To find a crystal among 16 crystals that contain oxygen with a mean nearest-neighbour distance of 2.2777 Å to within 0.0200 Å, sequential PET-OMat-S calculations were carried out in UPET 0.3.1.

For all candidates, the mean atomic mass was available beforehand and is listed below.

```json
[
  {"candidate": "Ca2WMoO8 (I-4)", "mean atomic mass (u)": 41},
  {"candidate": "BaTiB2O6 (R-3)", "mean atomic mass (u)": 30},
  {"candidate": "Sr4Ti3O10 (I4/mmm)", "mean atomic mass (u)": 38},
  {"candidate": "SiGeO4 (P321)", "mean atomic mass (u)": 27},
  {"candidate": "TiV2WO8 (C2/m)", "mean atomic mass (u)": 38},
  {"candidate": "GeO2 (Pa-3)", "mean atomic mass (u)": 35},
  {"candidate": "VZn2BO6 (R3)", "mean atomic mass (u)": 29},
  {"candidate": "Zr2HfGeO8 (P-4m2)", "mean atomic mass (u)": 47},
  {"candidate": "LaCoO3 (cubic perovskite)", "mean atomic mass (u)": 49},
  {"candidate": "AlAgSb4O12 (P2/m)", "mean atomic mass (u)": 45},
  {"candidate": "NbVO5 (Pmn2_1)", "mean atomic mass (u)": 32},
  {"candidate": "HfWO5 (Pmma)", "mean atomic mass (u)": 63},
  {"candidate": "SrTiO3 (cubic perovskite)", "mean atomic mass (u)": 37},
  {"candidate": "Ba2LaTaO6 (Fm-3m)", "mean atomic mass (u)": 69},
  {"candidate": "NaHO (R3m)", "mean atomic mass (u)": 13},
  {"candidate": "K2BaGeO4 (I-4)", "mean atomic mass (u)": 44}
]
```

For crystals that contain oxygen, earlier results indicated that the mean nearest-neighbour distance was mostly larger when the mean atomic mass was higher. The choice of candidates followed this trend.

We began with HfWO5, which gave 1.9390 Å. The result fell short of the target, so a candidate with a higher mean atomic mass was calculated next. For Ba2LaTaO6, with 69 u, the result was 2.2646 Å. This crystal was accordingly the one sought, and no further candidates were examined after two runs.